**Setting strain along [010] under uniaxial stress for a target volume per atom in Bi2Sb2Te3Se3 (Cm)**

The question is at which strain along [010] under uniaxial stress the volume per atom of Bi2Sb2Te3Se3 (Cm) reaches 30.008 Å³, within 0.020 Å³. Calculations with PET-OMat-S+D3(BJ) in UPET answer it. Each run must use one of the settings -3, -2, -1 and 0 %.

The search starts at 0 %. The value there is 30.220 Å³. The value so far is too high. It is known that stretching a crystal usually gives it more volume. The next setting is chosen on the side this points to. That setting is -1 %. It gives 30.129 Å³. Drawing a straight line through the last two results gives about -2.3 %. The closest setting available is -2 %. It yields 30.001 Å³. This value counts as a match for the target of 30.008 Å³. The search ends here.